We vary the shear strain between [110] and [001] for Si (diamond). The goal is a minimum direct gap of 3.02 eV, within 0.04 eV. The calculations use GLLB-SC in GPAW 26.7.0. The structures used here come from an earlier relaxation with HSE06. Settings in between cannot be run. The allowed settings are 0, +1.8, +3.6 and +5.4 %.

The first run is at +1.8 %. It gives 2.81 eV.
The value is too low. To find the direction, we try 0 %. This gives 3.05 eV.
This result matches 3.02 eV within the tolerance. So the search is complete.
Interpolation gives a finer answer. Exactly 3.02 eV would need about +0.22 %.